Searching among films with (010) faces for a target density of states near the Fermi level

Using PBE in VASP, we compute the density of states near the Fermi level of 12 films with (010) faces one by one until a candidate reaches 0.47 states/eV per atom within 0.03 states/eV per atom. The following table collects the mean nearest-neighbour distance of each candidate as obtained in earlier calculations.

```
candidate,crystal structure,film,mean nearest-neighbour distance (Å)
TaMo(010),Cmmm,14.0 Å,2.75
Pd2SiGe(010),Pmc2_1,18.8 Å,2.47
RhSi(010),–,"9 Å, Rh at the surface",2.39
PdPtSi2(010),P2_1/m,3.6 Å,2.43
YNi(010),Pnma,10.3 Å,2.61
Co3NiCu(010),Imm2,5.3 Å,2.43
TiSi(010),Cmmm,8.4 Å,2.63
ZrHfWN3(010),Imm2,4.5 Å,2.17
HfNbC2(010),Pmmn,9.1 Å,2.20
NiPdGe2(010),P2_1/m,5.3 Å,2.37
FeCo2Pt3(010),C2/m,7.6 Å,2.56
NiPdGe(010),Amm2,5.5 Å,2.40
```

Earlier results for films with (010) faces show that those with a larger mean nearest-neighbour distance mostly have a higher density of states near the Fermi level, and this guides the choice of candidates.

The search begins with TaMo(010), which yields 0.79 states/eV per atom. Since the result is too high, the next candidate has a smaller mean nearest-neighbour distance. FeCo2Pt3(010) (2.56 Å) gives 1.16 states/eV per atom. Against expectation, the result for FeCo2Pt3(010) is further from the target, so the mean nearest-neighbour distance gives only partial guidance. We keep searching. A smaller mean nearest-neighbour distance should lower the result, so we calculate HfNbC2(010), with 2.20 Å, and find 0.23 states/eV per atom. Since the result is too low, the next candidate has a larger mean nearest-neighbour distance. NiPdGe2(010) (2.37 Å) gives 0.44 states/eV per atom. With this result inside the tolerance, the search identifies this crystal and concludes after four runs.